Target density of states near the Fermi level of HfMoSi (Pnma): determination of the thickness of a film with (100) faces

At which thickness of a film with (100) faces does the density of states near the Fermi level of HfMoSi (Pnma) reach 0.54 states/eV per atom, within 0.02 states/eV per atom? Calculations with PBEsol in GPAW answer this. The choice of setting is restricted to 3.5, 6.9, 10.4 and 13.8 Å.

A first run at 6.9 Å yields 0.84 states/eV per atom. The result exceeds the target, and one run cannot show the way, so a run at 3.5 Å follows. It yields 0.90 states/eV per atom. Since the last step led away from the target, the search turns to 13.8 Å, giving 0.55 states/eV per atom. This meets the target within the tolerance, and no further runs are needed.